Adjustment of share of Zn replaced by Be to set the volume per atom of ZnSe (zinc blende)

This section determines, by PET-OMAD-S calculations in UPET, the share of Zn replaced by Be that brings the volume per atom of ZnSe (zinc blende) to 18.30 Å³ within 0.30 Å³. Runs can be performed at 0, 25, 50, 75 and 100 %, and at no other setting.

The first run, at 25 %, gives 20.90 Å³. Result above target, direction unknown. Second run at 0 %: 22.38 Å³.

Assuming a straight line through the last two results, the target lies near 69 %. The run is made at the closest available setting, 75 %, and gives 18.20 Å³. With this result the target of 18.30 Å³ is reached within the tolerance, and the search stops.